### Searching among films that contain oxygen for a crystal with a chosen ionisation energy

This search looks among 13 films that contain oxygen for an ionisation energy of 5.8 eV within 0.2 eV. Each candidate is calculated in turn with AM05 in SIESTA. Listed here is mean nearest-neighbour distance for the candidates, as found in earlier calculations.

```
candidate      crystal structure                   film  mean nearest-neighbour distance (Å)
CsClO3(11-20)                R3m                  9.5 Å                                 1.86
GeO2(0001)                P3_221                  9.5 Å                                 1.76
NbCuO3(100)                 C2/m                  5.1 Å                                 1.84
ZrHfO4(100)                 P2_1                 10.1 Å                                 2.05
LaLuO3(11-20)               P3m1                  7.5 Å                                 2.18
BaO(110)               rock salt                  5.9 Å                                 2.66
SiO2(0001)                P3_121                 10.9 Å                                 1.61
RbReO4(001)               I4_1/a                 16.2 Å                                 1.95
HfO2(110)               I4_1/amd                  7.1 Å                                 1.98
ZnO(10-10)                     –  8 Å, O at the surface                                 1.91
RbLaO2(11-20)               R-3m                  7.5 Å                                 2.40
Cu2O(111)                  Pn-3m                  7.3 Å                                 1.84
TiSnO4(100)                I-4m2                  3.9 Å                                 1.91
```

Guiding the choice is a rule from earlier results for films that contain oxygen: as mean nearest-neighbour distance rises, ionisation energy mostly falls.

Starting with NbCuO3(100), the calculation gives 6.2 eV. Since the result is above the target, ZnO(10-10) is chosen next for its larger mean nearest-neighbour distance of 1.91 Å. Its result is 5.9 eV. Here the result is within the tolerance around the target 5.8 eV, so this is the crystal sought.